The question for this part of the work was at what biaxial strain in the (0001) plane the mean nearest-neighbour distance of NbN (NiAs type) comes to 2.2016 Å, within 0.0010 Å. We answered it with r2SCAN calculations in the unnamed plane-wave code. Only the settings -1, 0, +1 and +2 % were available for runs, and no values between them have been computed.

At +1 %, the first calculation returned 2.2195 Å. Since stretching a crystal usually moves its atoms apart, and the value found so far was too high, the search shifted to 0 %, where the result was 2.2104 Å. From a linear estimate based on the last two runs we expected the target at about −1.0 %, so we ran at −1 %, the closest setting available, and obtained 2.2015 Å. That is close enough to the target of 2.2016 Å, and no further runs were needed.